**The biaxial strain in the (0001) plane at which MoSnS4 (P-6m2) reaches a target mean nearest-neighbour distance**

This section searches for the biaxial strain in the (0001) plane that brings the mean nearest-neighbour distance of MoSnS4 (P-6m2) to 2.507 Å, within 0.001 Å. All runs use PET-MAD-S 1.6+D3(BJ) in UPET. For this question, the available settings are -0.75, 0, +0.75 and +1.5 %, and we cannot compute any values in between.

We start at 0 % and obtain 2.500 Å. So far the result is too low. We know that stretching a crystal usually moves its atoms apart. This points to +0.75 %, which yields 2.507 Å. Since the value is within the tolerance, the search ends.